### Finding the biaxial strain in the (0001) plane that gives TaNb2Co8Mo (R3m) a target maximum atomic spin moment

Target: a maximum atomic spin moment of 0.27 μB ± 0.02 μB for TaNb2Co8Mo (R3m). The setting varied is biaxial strain in the (0001) plane, and each run is a PBEsol calculation in VASP. The available settings are limited to -1, 0, +1 and +2 %.

The first run, at 0 %, gives 0.11 μB. This is too low, and a single run does not show which direction to take, so a second run is made at -1 %. It gives 0.10 μB. Reversing direction, the next calculation is at +1 %. It gives 0.28 μB. This is within the tolerance of the target, so the search ends here. For exactly 0.27 μB, interpolation between runs gives a setting of about +0.94 %.